## Density of MgTiO3 (P4mm) as a function of pressure

For MgTiO3 (P4mm), the pressure is sought at which the density equals 3.29 g/cm³, with a tolerance of 0.02 g/cm³. The values are obtained from calculations with MACE-MPA-0 in MACE. Calculations can be performed only at the following settings: 0, 2.5, 5 and 10 GPa.

The first run, at 0 GPa, gives 3.04 g/cm³. It is known that pressure raises the density. As the value at this stage is too low, the search proceeds to 5 GPa, which gives 3.28 g/cm³. The value falls within the accepted tolerance, which brings the search to an end after two runs.